We wish to know the strain along [11-20] under uniaxial stress at which the density of WSiC2 (P6_3mc) comes to 8.249 g/cm³, give or take 0.010 g/cm³. Calculations with PBE, carried out in GPAW, will settle the question. We are restricted to the settings -3, -1.5, 0, +1.5 and +3 %, since runs are possible at these and at no others.

At -1.5 % the calculation gives 8.375 g/cm³.

Our value is too high at this stage. Since stretching a crystal usually lowers its density, the next setting to try is +1.5 %, and it gives 8.243 g/cm³.

This is within the tolerance, so the search stops here.